Mean nearest-neighbour distance of Ga2TeSe (P6_3mc) as a function of biaxial strain in the (0001) plane, and where it meets the target

For Ga2TeSe (P6_3mc), the aim is to find the biaxial strain in the (0001) plane at which the mean nearest-neighbour distance becomes 2.4937 Å, within 0.0020 Å. This was done with PBE+D3(BJ), using VASP. I should say that runs are possible at -3, -1.5, 0, +1.5 and +3 % and at nothing in between.

At 0 %, the first calculation gave 2.5123 Å.
The value so far is too high. Since stretching a crystal usually moves its atoms apart, the next setting belongs on the side that corrects this, so I tried −1.5 %, which gives 2.5025 Å.
Drawing a straight line through the last two results puts the target at roughly −2.8 %. The closest setting I could use was −3 %, and it gave 2.4928 Å.
This result is close enough to 2.4937 Å, so no further runs are needed. The search took three runs in total.

For reference, this is the full list of runs, in the same order as they were carried out.

| strain (%) | mean nearest-neighbour distance (Å) |
|---|---|
| 0 | 2.5123 |
| −1.5 | 2.5025 |
| −3 | 2.4928 |